Among 13 crystals of two elements, the one with an elastic constant C13 of 95.2 GPa, within 5.0 GPa, is sought. The elastic constant C13 is calculated with PBEsol in the unnamed code for one candidate at a time. The volume per atom of each candidate, known from earlier calculations, is listed below.

| candidate | volume per atom (Å³) |
|---|---|
| TiN (rock salt) | 9.288 |
| ZnO (wurtzite) | 11.778 |
| WN (P6_3/mmc) | 9.976 |
| WMo8 (I4/mmm) | 15.370 |
| In3Ir2 (P-3m1) | 19.175 |
| GeO2 (I-42d) | 16.098 |
| Ge3N4 (P6_3/m) | 12.386 |
| VCu3 (P4/mmm) | 11.695 |
| TaNb6 (I4/mmm) | 17.533 |
| Al3Cd (P-6m2) | 17.593 |
| TaSi2 (P6_422) | 14.299 |
| CdP2 (I4_122) | 21.643 |
| V7Ni (I4/mmm) | 12.556 |

For crystals of two elements, it is known from earlier results that a larger volume per atom is mostly accompanied by a lower elastic constant C13. This trend is used to select the next candidate.

1. A first calculation is made for V7Ni, yielding 150.5 GPa.
2. The last result exceeds the target. A candidate with a larger volume per atom is therefore calculated: GeO2 (16.098 Å³), which yields 22.5 GPa.
3. A linear estimate from the last two results places the target near a volume per atom of 14.086 Å³. The closest remaining candidate is TaSi2, at 14.299 Å³, which yields 91.8 GPa.

This crystal is therefore accepted as the one looked for, and the search is concluded.